This entry searches 11 crystals that contain niobium for a formation energy of −0.587 eV/atom within 0.100 eV/atom. Each candidate is calculated in turn with MACE-MPA-0 in MACE 0.3.16. The following values of mean nearest-neighbour distance come from earlier calculations on the candidates.

```
candidate,structure,mean nearest-neighbour distance (Å)
NaCaHfNbO6,F-43m,2.179
NbAlB4,Pmmm,1.957
Nb3Pt4,I4/mmm,2.736
NbWSe4,Cmmm,2.529
Hf3Nb2SiN6,P-3m1,2.168
Zr2Nb3CN4,Immm,2.238
ZrHf2NbO8,P-4m2,2.059
TaNb4C5,C2/m,2.235
Nb2Co3Ir3,P-4m2,2.670
BaSr2Nb3O9,P-3m1,2.208
Nb12AlAgPt2,P2/m,2.653
```

In earlier results for crystals that contain niobium, those whose mean nearest-neighbour distance is larger mostly have a higher formation energy. The selection follows this rule, restricted to crystals that contain niobium. The search begins with NaCaHfNbO6, whose formation energy comes out at −2.993 eV/atom. This is too low, so a crystal with a larger mean nearest-neighbour distance is next: Nb3Pt4, with 2.736 Å. It gives −0.559 eV/atom. The search stops here, since this crystal meets the target. Total: two runs.